This search looks for the biaxial strain in the (001) plane that gives Si5GeN8 (Pm) a strain normal to the plane of 0.62 % ± 0.20 %. The runs are made with PBEsol in VASP. The available settings are limited to -2, -1, +1 and +2 %.

The first run is at -2 % and gives 1.49 %.

So far the value is too high. It is known that a crystal that is stretched in a plane usually gets thinner across it. This points to -1 % as the next setting. The result is 0.74 %.

This meets the target of 0.62 %. The search took two runs.